The task: find, among 10 crystals of space group F-43m, a crystal whose minimum direct gap is 4.1 eV within 0.2 eV. We run PBEsol in Quantum ESPRESSO, one candidate at a time. Before these calculations, the structures had been relaxed with PBE.

The mean atomic mass of each candidate is already known and listed here.

| candidate | mean atomic mass (u) |
|---|---|
| SnSiO4 | 35 |
| MgZnIn4O8 | 48 |
| RbIO4 | 46 |
| HfSnO4 | 60 |
| MoSBr | 69 |
| HfSiO4 | 45 |
| ZrSiO4 | 31 |
| Ge5SnN8 | 42 |
| KAgSnF6 | 42 |
| Hf5SnN8 | 80 |

For crystals of space group F-43m, earlier results point to a pattern: when the mean atomic mass is higher, the minimum direct gap is mostly smaller. We choose candidates with that in mind.

The first calculation, for KAgSnF6, gives a minimum direct gap of 1.6 eV. That is too low, so the next pick has a lower mean atomic mass: ZrSiO4, at 31 u. It gives 5.0 eV. A linear estimate through the last two points suggests a mean atomic mass near 34 u. SnSiO4, with 35 u, is the nearest candidate left, and it gives 2.8 eV. Look at the interval first. The rule and the results put the wanted mean atomic mass between 31 u and 35 u. Then look at what is still untried: none of it lands in that interval. That leaves ZrSiO4 as the closest result, at 5.0 eV, after three runs.